Which of the crystals of space group Amm2 has the effective electron mass I want?

I had 12 crystals of space group Amm2 and wanted one with an effective electron mass of 1.4 mₑ, give or take 0.1 mₑ. Using PBE in the unnamed plane-wave code, I calculated the effective electron mass for one candidate after another. Before choosing, it helps to look at the band gap of the candidates, which earlier calculations have already supplied. The table below gathers them.

```json
[
  {"candidate": "LiYZr2O6", "band gap (eV)": 3.5},
  {"candidate": "Ta2NbSbO10", "band gap (eV)": 2.8},
  {"candidate": "ScBi3Se2O4", "band gap (eV)": 1.2},
  {"candidate": "NbSb2AsO10", "band gap (eV)": 1.3},
  {"candidate": "Al4SbAsP2", "band gap (eV)": 0.5},
  {"candidate": "Sc6AlGa3N10", "band gap (eV)": 0.4},
  {"candidate": "Mg2ZnGeO4", "band gap (eV)": 1.3},
  {"candidate": "GePN3", "band gap (eV)": 0.7},
  {"candidate": "TaPb2BiO6", "band gap (eV)": 1.9},
  {"candidate": "Zn3CdSeS3", "band gap (eV)": 1.0},
  {"candidate": "SnAs2H5CI3", "band gap (eV)": 0.7},
  {"candidate": "Zr3TiS8", "band gap (eV)": 0.5}
]
```

For crystals of space group Amm2, earlier results show a clear tendency: a larger band gap mostly comes with a larger effective electron mass. I let this guide the choice. I started with Mg2ZnGeO4, which gives 0.8 mₑ. Since the value is too low, I chose Ta2NbSbO10, with a band gap of 2.8 eV, which is larger. The result is 1.4 mₑ. This is the crystal I was looking for, and the search ends after two runs.